Search of crystals of three elements for a wanted minimum direct gap

A crystal with a minimum direct gap of 1.39 eV, within 0.10 eV, was sought among 11 crystals of three elements. The minimum direct gap was calculated for one candidate after another with PBEsol+D3(BJ) in GPAW. Structural relaxation had been carried out beforehand with PBEsol. Below, each candidate is given with its mean atomic mass, which was known in advance.

\begin{tabular}{lrr}
\hline
candidate & structure & mean atomic mass (u) \\
\hline
Cu7AuO4 & P2/m & 58.82 \\
ZnGeO3 & R-3 & 37.20 \\
Cu7AgO4 & P2/m & 51.39 \\
KInSe2 & R-3m & 77.97 \\
Si3Ge3N8 & Cc & 29.59 \\
KBiS2 & R-3m & 78.05 \\
ZnBeS2 & P3m1 & 34.63 \\
AgNO3 & R-3c & 33.97 \\
KHS & Pmc2\_1 & 24.06 \\
SiGeO4 & P-42\_1m & 27.45 \\
In2Ge2O7 & Fd-3m & 44.26 \\
\hline
\end{tabular}

Earlier results for crystals of three elements show that those with a higher mean atomic mass mostly have a smaller minimum direct gap, and this was used to guide the choice of candidates. The first calculation was done for ZnBeS2 and gave a minimum direct gap of 3.14 eV. To bring the result down, Cu7AuO4 was taken next, as its mean atomic mass of 58.82 u is higher. It gave 0.40 eV. By a linear estimate through the last two results, the target lies at a mean atomic mass of about 50.08 u. Among the remaining candidates, Cu7AgO4 is closest, at 51.39 u, and gave 0.55 eV. Too low, so the search moved to a lower mean atomic mass, choosing ZnGeO3 at 37.20 u. It gave 2.45 eV. The last two results, joined by a straight line, reach the target at a mean atomic mass of about 45.12 u. The candidate nearest to this, In2Ge2O7 (44.26 u), gave 1.41 eV. With this value the target of 1.39 eV is reached within the tolerance, and this crystal was taken as the answer after five runs.